## Screening point defects in crystals that contain carbon for a given change in volume per atom

Among 15 point defects in crystals that contain carbon, one with a change in volume per atom of 1.91 %, within 0.10 %, is sought. Calculations use PBE in VASP, for one candidate at a time.

The distance to the site's neighbours of each candidate is known from earlier calculations. The values are listed below.

| candidate | crystal structure | defect | mean distance to neighbours (Å) |
|---|---|---|---|
| TaNb2CN2 | P3m1 | F-doped, cell of 24 atoms | 2.327 |
| Si6SnC7 | R3m | 4.76% N | 1.941 |
| WSiC2 | P3m1 | Ga-doped, cell of 32 atoms | 2.041 |
| HfTiSiC | Pmc2_1 | S-doped, cell of 32 atoms | 2.403 |
| Si7GeC8 | P3m1 | 14.3% P | 1.859 |
| Hf4C3N | P4/mmm | Cl-doped, +1.6% biaxial strain in the (001) plane, cell of 32 atoms | 2.534 |
| TaSiC2 | P6_3mc | Cr-doped, cell of 32 atoms | 2.007 |
| Si5Ge2C | I-4 | Mg-doped, cell of 32 atoms | 2.537 |
| Si3Sn2C5 | P3m1 | N-doped, cell of 30 atoms | 2.001 |
| Si5C | P3m1 | N-doped, cell of 24 atoms | 2.176 |
| YNi2B2C | I4/mmm | 25% Mn | 2.080 |
| Si7SnC8 | R3m | 14.3% Ga | 2.007 |
| TiMo3CN3 | P3m1 | 25% F | 2.458 |
| Zr2CN | P4/mmm | S-doped, cell of 32 atoms | 2.503 |
| ZrHf2C3 | Immm | S-doped, cell of 30 atoms | 2.497 |

The choice follows a trend seen in earlier results for point defects in crystals that contain carbon. Those with a larger distance to the site's neighbours mostly have a larger change in volume per atom. First comes YNi2B2C with 25% Mn. Its result is 1.48 %. The result is too low. We turn to a larger distance to the site's neighbours and choose N-doped Si5C (2.176 Å). It yields 1.96 %. This is the crystal that was sought.